Finding a crystal with the wanted maximum zone-centre phonon frequency without LO shift among crystals of space group I4/mcm

Out of 15 crystals of space group I4/mcm, I wanted one whose maximum zone-centre phonon frequency without LO shift came to 166.7 cm⁻¹ within 8.0 cm⁻¹. I ran r2SCAN calculations in VASP, one candidate after another. Values of mean nearest-neighbour distance for all candidates were available from earlier calculations, as follows:

| candidate | mean nearest-neighbour distance (Å) |
|---|---|
| Zr2Rh | 2.8020 |
| TlBiSe2 | 3.0132 |
| Al2Cu | 2.5040 |
| Th2Au | 3.1324 |
| GaSe | 2.6048 |
| Th2Ag | 3.1166 |
| Th2In | 3.2250 |
| GaInTe2 | 2.8379 |
| Th2Pd | 3.0752 |
| InTlTe2 | 3.0348 |
| TlS | 2.8255 |
| InTlSe2 | 2.8308 |
| Zr2Fe | 2.6974 |
| AlSe | 2.5476 |
| InTlS2 | 2.7113 |

Among crystals of space group I4/mcm, earlier results showed mean nearest-neighbour distance and maximum zone-centre phonon frequency without LO shift mostly moving in opposite directions: a larger mean nearest-neighbour distance usually meant a lower maximum zone-centre phonon frequency without LO shift. This guided the choice. The search began with Zr2Fe, for which I got 253.2 cm⁻¹. The result was above the target, so the next candidate needed a larger mean nearest-neighbour distance. I chose GaInTe2 (2.8379 Å), which gave 225.8 cm⁻¹. A linear estimate from the previous two results put the target at a mean nearest-neighbour distance near 3.1409 Å. Next was Th2Au, whose mean nearest-neighbour distance of 3.1324 Å was the closest left, and it came out at 117.4 cm⁻¹. Joining the last two results with a straight line gave about 2.9985 Å for the mean nearest-neighbour distance needed. I picked TlBiSe2 (3.0132 Å), the nearest one left, and got 161.5 cm⁻¹. With this crystal inside the tolerance, the search was complete after four runs.